# Worked example: the biaxial strain in the (100) plane at which Sc3AlN4 (Pmmm) reaches a given mean nearest-neighbour distance

Here the biaxial strain in the (100) plane is varied until the mean nearest-neighbour distance of Sc3AlN4 (Pmmm) lies within 0.001 Å of 2.180 Å. Every run uses MACE-MPA-0 and the program MACE. We are restricted to the settings -0.75, 0, +0.75 and +1.5 %, since runs are possible at these and at no others.

The first run, at 0 %, gives 2.174 Å.

As the current value is too low and stretching a crystal usually moves its atoms apart, the search moves to +1.5 %. This gives 2.185 Å.

The straight line through the last pair of points crosses the target at about +0.82 %, so the next run is at +0.75 %, the nearest setting. It yields 2.179 Å.

This is within the tolerance, so the search stops here.